Picking a crystal with a set maximum zone-centre phonon frequency without LO shift from crystals that contain ruthenium

Here the task is to pick, out of 12 crystals that contain ruthenium, one whose maximum zone-centre phonon frequency without LO shift is 610.07 cm⁻¹, within 8.00 cm⁻¹. Each candidate is run separately with PET-OMat-S in UPET.

The table below lists the mean nearest-neighbour distance of each candidate, as known from earlier calculations.

| candidate | structure | mean nearest-neighbour distance (Å) |
|---|---|---|
| FeRuBi2O6 | R3 | 2.10 |
| Ti3Ru2Mo | P4/mmm | 2.68 |
| Co4Ru | C2/m | 2.48 |
| IrRuSiGe | Pmn2_1 | 2.48 |
| AlGaNiRu | P4mm | 2.56 |
| NiIrRu2 | P3m1 | 2.59 |
| CoNiRu2Si8 | R3m | 2.37 |
| Fe3RuSi4 | R3 | 2.29 |
| TaAlAgRu | I-4m2 | 2.71 |
| NiPtRu2 | P3m1 | 2.58 |
| Al3CoPtRu | P4mm | 2.55 |
| Al3Ni3Ru2 | Pmm2 | 2.49 |

Earlier results for crystals that contain ruthenium show that those with a larger mean nearest-neighbour distance mostly have a lower maximum zone-centre phonon frequency without LO shift, which helps guide the choice.

I began with Ti3Ru2Mo and got a maximum zone-centre phonon frequency without LO shift of 332.01 cm⁻¹. With the last result too low, Fe3RuSi4 follows (mean nearest-neighbour distance 2.29 Å, which is smaller), and it gives 457.13 cm⁻¹. To bring the value up, FeRuBi2O6 is next, as its mean nearest-neighbour distance is smaller (2.10 Å). The result is 608.81 cm⁻¹. With that, the search is over, since this crystal meets the target within tolerance.